Determination of the pressure required for a given minimum direct gap of RbLiMgF4 (P4/mmm)

The target is a minimum direct gap of 5.853 eV for RbLiMgF4 (P4/mmm), with a tolerance of 0.010 eV. The pressure is varied between runs, each calculated with WC in ABINIT 10.8.3. All calculations use structures relaxed beforehand with PBEsol. At settings other than 0, 2, 4 and 8 GPa, no runs could be done.

The first run, at 0 GPa, gives 5.688 eV. The value from the first run is too low, and that run used the extreme setting. Accordingly, the search continues on the one remaining side with 2 GPa, which gives 5.819 eV. The change was in the right direction but insufficient, so the setting is moved further to 4 GPa. This gives 5.860 eV. With this value the tolerance is met, and the search is complete.